## A search of crystals that contain potassium for a specified maximum zone-centre phonon frequency without LO shift

We sought, among 11 crystals that contain potassium, a crystal with a maximum zone-centre phonon frequency without LO shift of 302.5 cm⁻¹ to within 20.0 cm⁻¹. Candidates were calculated one after another with PW91 using SIESTA. The following table gives the known mean atomic mass of each candidate.

```
candidate,structure,mean atomic mass (u)
K10BrN3,P-6m2,36.64
KCaI3,P4/mbm,91.98
KBaI3,P4/mbm,111.43
KAgCl2,P-3m1,54.47
KAgBr2,P-3m1,76.69
KMgAs,P4/nmm,46.11
KHfPBr2,P-6m2,81.67
K10IN3,P-6m2,39.99
KLiTe2,P6_3/mmc,75.31
KNbO3,R3m,36.00
K2NiO2,I4/mmm,33.78
```

Earlier results establish a tendency within crystals that contain potassium: those with a higher mean atomic mass mostly have a lower maximum zone-centre phonon frequency without LO shift. The candidates were chosen with this in mind. For KAgBr2, the first candidate, the calculation yields 141.5 cm⁻¹. The value lies below the target. The next candidate, KMgAs, has a lower mean atomic mass of 46.11 u and gives 303.6 cm⁻¹. This crystal thus satisfies the target of 302.5 cm⁻¹ within the tolerance and is the one sought.